The longitudinal speed of sound of crystals that contain niobium and the search for a target value

Among 12 crystals that contain niobium, a crystal with a longitudinal speed of sound of 7.122 km/s is sought, with a tolerance of 0.100 km/s. Each candidate is calculated in turn, using PET-OMat-S in UPET. For all candidates, the mean atomic mass is known in advance. It is listed in the following table.

| candidate | mean atomic mass (u) |
|---|---|
| NbSi2 (P6_222) | 49.7 |
| TiNbCu (P4/nmm) | 68.1 |
| HfNbSi2 (Pmmm) | 81.9 |
| Ta8NbWC10 (P2/m) | 92.2 |
| HfTaNb2C4 (R3m) | 74.2 |
| HfNb2O6 (P4_2/mnm) | 51.1 |
| Nb4C4N (Cm) | 48.2 |
| Zr2NbWC4 (C2/m) | 63.4 |
| TaNbV2O8 (Imm2) | 42.0 |
| NbV2WSi8 (Pmmm) | 50.3 |
| NbCrRu4N6 (P-3m1) | 52.8 |
| TiNbVSi6 (P2) | 40.0 |

Earlier results for crystals that contain niobium point to a relation between mean atomic mass and longitudinal speed of sound. A higher mean atomic mass mostly comes with a lower longitudinal speed of sound. The search is guided by this relation.

The first candidate, NbV2WSi8, gives 7.497 km/s.

Since the result lies above the target, a crystal with a higher mean atomic mass is taken next: NbCrRu4N6, at 52.8 u, which gives 6.443 km/s.

Being below the target, this calls for a candidate with a lower mean atomic mass. HfNb2O6, at 51.1 u, gives 7.067 km/s.

The target was 7.122 km/s, and this result lies within the tolerance. This crystal is therefore the one that was sought.